Goal for Si3Ge (R3m): find the thickness of a hydrogen-capped film with (11-20) faces at which its band gap reaches 1.173 eV, within 0.040 eV. We calculate this with r2SCAN in the unnamed plane-wave code. The available settings are limited to 3.9, 7.8, 11.6 and 15.5 Å, and the answer must be sought among these.

We started at 15.5 Å and got 1.042 eV.

First run was at the edge of the available settings, and the value fell short. That leaves only settings on one side to try. Running 11.6 Å next: 1.154 eV.

Close enough to 1.173 eV, so we're done.